Tuning the minimum direct gap of MgO (rock salt) by biaxial strain in the (110) plane

Calculations with PBEsol in Quantum ESPRESSO 7.5 determine the biaxial strain in the (110) plane at which the minimum direct gap of MgO (rock salt) comes to 4.75 eV, within 0.03 eV. Runs are available only at -1, 0, +1 and +2 %.

The first run, at 0 %, gives 4.63 eV. The value is below the target. To find the direction, a second run is made at +1 %, giving 4.43 eV. A straight line through the last two runs reaches the target at about -0.6 %. The nearest available setting, -1 %, gives 4.73 eV. This lies within the tolerance of the target, so the search ends.